Which of 11 point defects in crystals that contain lanthanum has a gap between filled and empty levels of 3.90 eV, within 0.20 eV? To answer this, we run r2SCAN calculations in VASP, one candidate at a time. Earlier calculations give the change in volume per atom of each candidate, as listed below.

| candidate | crystal structure | defect | change in volume (%) |
|---|---|---|---|
| LaVO4 | I4_1/amd | W-doped, cell of 36 atoms | 1.38 |
| LaBr2Cl | Pm | 25% Ca | 0.52 |
| KLaHf2O6 | I-42m | Na-doped, cell of 40 atoms | -0.57 |
| LaYP2O8 | I-4m2 | 16.7% Ge | 2.02 |
| La5Pb3Cl | P6_3/mcm | Si-doped, cell of 36 atoms | -1.12 |
| LaAlO3 | R-3c | 12.5% Sr | -0.14 |
| LaCuSO | P4/nmm | Se-doped, cell of 32 atoms | 1.01 |
| LaScSi2O7 | C2 | 4.76% N | 0.92 |
| KLaTi2O6 | P4/mmm | Cl-doped, cell of 40 atoms | 3.43 |
| KLaO2 | R-3m | Cr-doped, cell of 28 atoms | -5.11 |
| La2TaNbO8 | P2 | Y-doped, cell of 24 atoms | -2.74 |

The choice follows a trend from earlier results. In point defects in crystals that contain lanthanum, the gap between filled and empty levels is mostly smaller when the change in volume per atom is larger.

1. The first candidate is Cl-doped KLaTi2O6, and its gap between filled and empty levels is 0.00 eV.
2. To raise the result, we look for a crystal with a smaller change in volume per atom. Y-doped La2TaNbO8, at -2.74 %, gives 3.98 eV.

That is close enough to 3.90 eV, and the search ends with this crystal.